Search among 10 crystals of space group P-42m for a bulk modulus of 181.36 GPa within 5.00 GPa, calculating one candidate at a time with r2SCAN in the unnamed code.

Each candidate already has a calculated formation energy, listed below.

```
candidate   formation energy (eV/atom)
LiCuS                          -0.8369
Al2HgTe4                       -0.4675
Ga4SbAs2P                      -0.3757
Al4SbAs2P                      -0.5269
Al2CdTe4                       -0.5684
ScAlGa2N4                      -1.1181
ScAlIn2N4                      -0.8637
ZnAl2Te4                       -0.5721
FeCu3Se2S2                     -0.3371
Zn2CdSb2P4                      0.1743
```

Earlier results for crystals of space group P-42m show that those with a higher formation energy mostly have a lower bulk modulus. This guides the choice.

Run 1 is ScAlIn2N4, with bulk modulus at 157.32 GPa.

The value lies below the target, and a candidate with a lower formation energy is taken: ScAlGa2N4 (-1.1181 eV/atom), which gives 182.65 GPa.

This is the crystal sought, found after two runs.